Goal: find the share of Ga replaced by In at which AlGa3Sb4 (Amm2) has a volume per atom of 30.83 Å³ (±0.30 Å³). All runs used LDA in VASP. Runs are only available at 0, 33.3, 50, 83.3 and 100 %.

At 83.3 % the result is 31.63 Å³.

Too high, but one run can't show which way to move. A second run at 50 %: 30.20 Å³. 50 % and 83.3 % sit next to each other and their results straddle 30.83 Å³, but both fall outside the tolerance. The nearer one is 50 %, at 30.20 Å³. A linear estimate between them gives roughly 65 %.